Which of 16 crystals that contain oxygen has a bulk modulus of 66.9 GPa, within 6.0 GPa? Each candidate is calculated in turn. The calculations use SevenNet-0+D3(BJ) in SevenNet 0.13.0. Earlier calculations supply the volume per atom. The table gives it for every candidate.

```
candidate          volume per atom (Å³)
SnSiO4 (R-3m)                    22.333
KLiBi2O6 (R3)                    13.851
ScInO3 (C2/m)                    12.791
HfSiGe2O8 (C2/m)                  9.801
Ga2O3 (C2/m)                     10.757
TaNbAl2O8 (Cm)                   11.972
Na2TaNbO6 (R3)                   12.083
MgZnIn4O8 (F-43m)                13.009
Ba2TiPbO6 (Fm-3m)                14.337
KTaO3 (Cmmm)                     13.552
Hf2SiSnO8 (Imm2)                 11.310
ScGaIn2O6 (R-3)                  11.932
TiSiO4 (P2)                      15.799
Y2TaNbO8 (P-1)                   13.335
HfSiSn2O8 (C2/m)                 11.174
La2LuTaO7 (Cmmm)                 14.427
```

The candidates are crystals that contain oxygen. For such crystals that contain oxygen, earlier results link a larger volume per atom with a lower bulk modulus in most cases. The choice relies on this link. The opening candidate is Ga2O3, with a result of 158.8 GPa. This lies above the target. The search moves to a larger volume per atom. The candidate is La2LuTaO7 (14.427 Å³), and it gives 138.7 GPa. Too high. The next pick is TiSiO4, whose volume per atom is larger, at 15.799 Å³. The result is 15.8 GPa. The search ends without a match. The results so far and the search rule put the wanted volume per atom between 14.427 Å³ and 15.799 Å³. No untried candidate falls in that range. The closest result came from TiSiO4, at 15.8 GPa. The search took three runs.